At which pressure does ZrHf2TiO8 (Cm) have a volume per atom of 12.803 Å³, to within 0.030 Å³? Calculations with PBEsol in Quantum ESPRESSO 7.5 are used to answer this. Runs are possible only at the following settings: 0, 2, 4 and 8 GPa.

The first run, at 0 GPa, gives 13.348 Å³. Our value at this stage is too high, and pressure lowers the volume per atom. The next setting is therefore 4 GPa, with a result of 13.071 Å³. From the last two runs, a straight line puts the target at about 7.9 GPa. Closest to that is 8 GPa, with a result of 12.816 Å³. This lies within the tolerance, so the search ends here.